Reaching a target band gap in GaAlN2 (P3m1) through the shear strain between [11-20] and [1-100]

The question is at which shear strain between [11-20] and [1-100] the band gap of GaAlN2 (P3m1) reaches 2.787 eV, within 0.010 eV. I answered it with LDA calculations in VASP. Only 0, +2.25, +4.5 and +6.75 % are available as settings for the runs.

A first calculation at 0 % returns 3.057 eV. The opening run was at the limit of the settings and gave too high a value. All other settings are therefore on the same side, and +4.5 % came next. It returned 2.885 eV. The straight line through the two most recent points crosses the target at about +7.1 %. Running at +6.75 %, the nearest option, gives 2.784 eV. This is close enough to 2.787 eV, and the search ends after three runs.